I wanted to find which of 8 sheets that contain iodine has an ionisation energy of 6.60 eV, within 0.06 eV, calculating the ionisation energy for one candidate at a time with r2SCAN+rVV10 in VASP.

The band gap of each candidate is known from earlier calculations and is listed below.

```
candidate          form  band gap (eV)
Mg3ICl5    single layer           5.82
ZrIN           2 layers           0.99
ZrI2       single layer           0.54
PbI2       single layer           2.95
PbIF       single layer           2.72
CdI2           4 layers           2.77
GeI2       single layer           2.42
TlI            3 layers           2.57
```

To choose among the candidates, I rely on earlier results for sheets that contain iodine, which show that those with a larger band gap mostly have a higher ionisation energy.

I started with Mg3ICl5 and obtained 7.52 eV. The result is above the target. Next came PbI2, with a smaller band gap of 2.95 eV, which gave 6.61 eV. This crystal is the one I was looking for.